Finding the biaxial strain in the (001) plane at which NbTeF2 (P4/mmm) reaches a chosen mean nearest-neighbour distance

Calculations with PBEsol in SIESTA are used to find out which biaxial strain in the (001) plane brings the mean nearest-neighbour distance of NbTeF2 (P4/mmm) to 2.212 Å, to within 0.003 Å. No settings other than 0, +1.2, +2.4 and +3.6 % can be used in the calculations.

Starting at 0 %, the calculated value is 2.194 Å.

The current result is too low. From physics it is known that stretching a crystal usually moves its atoms apart. Following this, the next run used +2.4 % and gave 2.228 Å.

From the last two runs, a straight line would reach the target near +1.3 %. Since the nearest available setting is +1.2 %, the next run uses it and gives 2.211 Å.

This is within the tolerance of the target, so the search ends here.